At which share of In replaced by Ga does the mean nearest-neighbour distance of InS (single layer) come to 2.360 Å? The tolerance is 0.006 Å. To answer this, I ran PET-OMat-S calculations in UPET 0.3.1. The set of possible settings is 0, 33.3, 50, 83.3 and 100 %, and no others can be run.

The first calculation is at 50 %. The result is 2.404 Å.

The first result is too high. It is not yet clear which way to go. To find out, a run at 33.3 % follows. It gives 2.420 Å.

Following a straight line through the last two points, the target lies near 96 %. The next run is therefore at 100 %. It gives 2.361 Å.

This value is close enough to 2.360 Å. No further runs are needed.